We search 8 crystals of space group F-43m for a minimum direct gap of 2.443 eV, within 0.080 eV, calculating one candidate at a time with LDA in ABINIT. Before these calculations, all structures had been relaxed with PBE. The mean atomic mass of each candidate is already known and is listed below.

```
candidate   mean atomic mass (u)
ZrSiO4                        31
SnSiO4                        35
CaZrHfPbO6                    61
CaZrTiPbO6                    48
HfSiO4                        45
SiGeO4                        27
HfSnO4                        60
TiSiO4                        23
```

The choice is guided by earlier results for crystals of space group F-43m, in which a higher mean atomic mass mostly coincides with a smaller minimum direct gap.

1. Starting with SiGeO4, the result is 4.000 eV.
2. The value is too high, so we turn to CaZrTiPbO6, whose mean atomic mass is higher at 48 u. Its result is 2.424 eV.

This crystal satisfies the tolerance and is the one looked for, and the search concludes after two runs.